Our aim is to find the pressure at which TiNbSiC (R3m) has a density of 5.9 g/cm³, within 0.1 g/cm³. To this end we carry out a series of SevenNet-l3i5 calculations in SevenNet. The calculations, however, can be carried out only at 0, 2.5, 5 and 10 GPa, so any answer has to come from among these settings.

At 0 GPa, the first calculation gives a value of 5.5 g/cm³. So far the result is too low. Physics tells us that pressure raises the density, and following that hint we move to 5 GPa, where the value comes out at 5.7 g/cm³. The straight line through the two most recent runs crosses the target at about 10.0 GPa. Taking the closest available setting, 10 GPa, we find 5.9 g/cm³. This meets the target of 5.9 g/cm³ within the tolerance, which brings the search to an end.